### Selecting from films with (100) faces by band gap

One candidate at a time, the band gap of 13 films with (100) faces is calculated with PBEsol in VASP until one lies within 0.1 eV of 3.1 eV. Listed below is the mean nearest-neighbour distance of every candidate, as obtained in earlier calculations.

```
candidate	crystal structure	film	mean nearest-neighbour distance (Å)
CoNiPdSi6(100)	Imm2	3.8 Å	2.310
Al2BAsP2(100)	Imm2	9.2 Å	2.110
YNbO4(100)	P2_1	10.2 Å	1.987
TiGeO4(100)	I-4m2	7.4 Å	1.827
NiRuMo(100)	C2/m	9.3 Å	2.488
ZrO2(100)	P4_2/nmc	7.2 Å	2.012
PbTe(100)	NiAs type	8.9 Å	3.065
TaNb(100)	P2_1/m	8.4 Å	2.694
CdHgS2(100)	Pmn2_1	6.2 Å	2.468
TiSi(100)	Pnma	9.7 Å	2.442
CoNi2IrSi8(100)	–	8 Å, Ir at the surface	2.306
AlGa2P3(100)	C2	17.3 Å	2.345
TaW(100)	C2/m	6.4 Å	2.659
```

Among films with (100) faces, a larger mean nearest-neighbour distance has mostly gone with a smaller band gap in earlier results. The choice of candidates follows this trend. Starting with TaNb(100), the calculation gives 0.0 eV. Since the result is below the target, the next candidate has a smaller mean nearest-neighbour distance. The choice is TiGeO4(100) (1.827 Å), which gives 3.1 eV. That value lies close enough to 3.1 eV, and this crystal ends the search after two runs.